# Search over biaxial strain in the (001) plane for a chosen strain normal to the plane of TiO2 (P4_2/mnm)

Using revPBE in the unnamed plane-wave code, I searched for the biaxial strain in the (001) plane at which TiO2 (P4_2/mnm) has a strain normal to the plane of 0.3 %, to within 0.1 %. The available runs cover -1, -0.5, +0.5 and +1 % and nothing in between.

The run at +1 % comes out at -0.6 %.
At this point the value was too low, and it is known that a crystal that is stretched in a plane usually gets thinner across it. Following that, I tried -0.5 %, which gave 0.3 %.
This result meets the target within the tolerance, and two runs were enough.